The question addressed here was at which biaxial strain in the (001) plane the density of W3MoO12 (Pmm2) would equal 6.141 g/cm³ to within 0.008 g/cm³. It was answered with PET-MAD-S 1.6 calculations in UPET. The grid of settings comprised -1.6, -0.8, 0, +0.8 and +1.6 % only.

The first run, at 0 %, gave 6.236 g/cm³. Because stretching a crystal usually lowers its density, and the result up to that point was too high, +0.8 % was chosen next. It gave 6.191 g/cm³. From the last two points, a linear estimate put the target at roughly +1.69 %. The closest setting, +1.6 %, was used next and gave 6.143 g/cm³. This lay close enough to the target of 6.141 g/cm³, and the search stopped after three runs.

The following table summarizes every run carried out for this section, in chronological order.

```
strain (%)  density (g/cm³)
0                     6.236
0.8                   6.191
1.6                   6.143
```